# In-plane stress of MnFe2Ni7Pd2 (Pmm2) as a function of biaxial strain in the (001) plane

This section records a search for the biaxial strain in the (001) plane at which the in-plane stress of MnFe2Ni7Pd2 (Pmm2) equals −9.733 GPa to within 0.800 GPa. All runs used PBEsol in VASP. I can only run the calculation at the following settings: -3, -1.5, +1.5 and +3 %.

At +1.5 %, the first run gives 3.515 GPa. The current value is too high. From physics, more stretching needs more tensile stress. The next setting is therefore −3 %, and there the value is −9.581 GPa. This is within the tolerance, so I ended the search here.